Question: at which strain along [010] under uniaxial stress does the density of Zn4SiGe3N8 (P1) reach 5.488 g/cm³, within 0.007 g/cm³? We answer this with r2SCAN calculations in the unnamed code. Runs can be done at -2.4, -1.2, 0, +1.2 and +2.4 % and nowhere else. Any answer has to come from one of these settings.

At 0 %, the first calculation gives 5.519 g/cm³.

The search stands at a value that is too high. It is known that stretching a crystal usually lowers its density. Following that, the next setting is +1.2 %. It gives 5.485 g/cm³. That is close enough to 5.488 g/cm³. We stop after two runs.